### A search of crystals of space group R-3m for a specified transverse speed of sound

Using PET-MAD-S 1.6 in UPET 0.3.1, the transverse speed of sound is calculated for one candidate after another, in order to find which of 12 crystals of space group R-3m reaches 1.67 km/s within 0.10 km/s. Earlier calculations provide the mean nearest-neighbour distance for every candidate, as shown below.

| candidate | mean nearest-neighbour distance (Å) |
|---|---|
| SnPb6S7 | 2.98 |
| ZrTa4C5 | 2.24 |
| InCuSn | 2.74 |
| RbYS2 | 2.91 |
| Sc4GaN5 | 2.21 |
| Ti2N | 2.08 |
| Zr2HfMoF12 | 2.03 |
| Nb4WSi5 | 2.54 |
| ZrTaSi2 | 2.59 |
| CsRbF2 | 2.88 |
| Cd2AsI | 2.89 |
| Zr2Ti2CN3 | 2.21 |

The choice is guided by earlier results for crystals of space group R-3m: where the mean nearest-neighbour distance is larger, the transverse speed of sound mostly takes a smaller value. The search begins with ZrTaSi2. Its transverse speed of sound is calculated to be 2.69 km/s. The value is too high. Taking CsRbF2 next, whose mean nearest-neighbour distance is 2.88 Å and thus larger, gives 1.68 km/s. The result matches the target of 1.67 km/s within the tolerance, so this crystal is the one looked for, found after two runs.